### Finding the pressure that gives GaAlN2 (P3m1) the wanted maximum zone-centre phonon frequency without LO shift

This search concerns GaAlN2 (P3m1). We want the pressure at which its maximum zone-centre phonon frequency without LO shift is 724.0 cm⁻¹, within 3.0 cm⁻¹. All runs use PBEsol in VASP. The available settings are 0, 3, 6, 9 and 12 GPa. No other values can be used.

The first run is at 0 GPa. It gives 699.7 cm⁻¹. The first setting was at the edge of the range. Its result is too low. The remaining settings all lie on one side of it. Next comes 6 GPa, which gives 725.8 cm⁻¹. We are close enough to 724.0 cm⁻¹ now, so we stop. In total we made two runs.